We now ask at which strain along [100] under uniaxial stress the maximum atomic spin moment of MnFe2Co (C2/m) reaches 2.385 μB, to within 0.004 μB, and we answer this with calculations using PBE in GPAW. We should keep in mind that runs are possible only at -3.6, -2.4, -1.2 and 0 %.

Our first run is made at -2.4 % and returns 2.411 μB.

We are above the target and need a second point to see which way to go. At -3.6 % the calculation gives 2.382 μB.

Since this is within the tolerance of the target, the search ends at this point.

By interpolation between the runs, we can place the exact value of 2.385 μB at roughly -3.48 %.